Finding the biaxial strain in the (001) plane at which TiO2 (P4_2/mnm) reached the density we wanted

What we set out to find was the biaxial strain in the (001) plane that brought the density of TiO2 (P4_2/mnm) to 4.403 g/cm³ within 0.008 g/cm³, using r2SCAN calculations in VASP 6.6.1. Only the settings -3, -2, -1 and 0 % are admissible for the calculations.

We started at 0 % and got 4.230 g/cm³. At this point the value was too low. We knew that stretching a crystal usually lowers its density, so we moved to −1 %, which gave 4.287 g/cm³. Going by a straight line through the two latest results, the target sat at roughly −3.0 %. The closest setting on offer was −3 %, which came out at 4.399 g/cm³. That fell inside the tolerance, and we were done after three runs.